The question here is at which strain along [001] under uniaxial stress the mean nearest-neighbour distance of WMoSe4 (Pmmn) reaches 2.5112 Å, within 0.0010 Å, and we answer it with GFN1-xTB calculations in tblite. The calculations can only be carried out at -4.5, -3, -1.5 and 0 %, so the answer has to come from among these settings.

Starting from 0 %, the result is 2.5352 Å. Our current value is too high. Physics points the way here: stretching a crystal usually moves its atoms apart. Following that, we moved to -3 % and obtained 2.5206 Å. Drawing a straight line through the last two results puts the target near -4.9 %, so we run at -4.5 %, the closest setting available, and get 2.5110 Å. This lies within the tolerance of the target, so the search ends here, after three runs.

The table below lists every run described above, in the order they were carried out.

```
strain (%)  mean nearest-neighbour distance (Å)
0                                        2.5352
-3                                       2.5206
-4.5                                     2.5110
```